The aim is to find the strain along [0001] under uniaxial stress at which the uniaxial stress of CoNi4Si10 (R-3m) reaches 1.2 GPa, to within 0.1 GPa. This is determined from calculations with SevenNet-0 in SevenNet. Runs can be carried out at -1.5, -0.75, +0.75 and +1.5 %, and nowhere in between.

The initial calculation, at −1.5 %, returns −1.5 GPa. At this stage the result is too low. It is known that more stretching needs more tensile stress, so the search moved to +0.75 %, which gave 0.6 GPa. On a linear estimate from the two latest runs, the target lies near +1.39 %. The nearest setting is +1.5 %, giving 1.2 GPa. The result is within the tolerance, and no further runs are needed.

The runs discussed, in the order in which they were done:

| strain (%) | uniaxial stress (GPa) |
|---|---|
| −1.5 | −1.5 |
| 0.75 | 0.6 |
| 1.5 | 1.2 |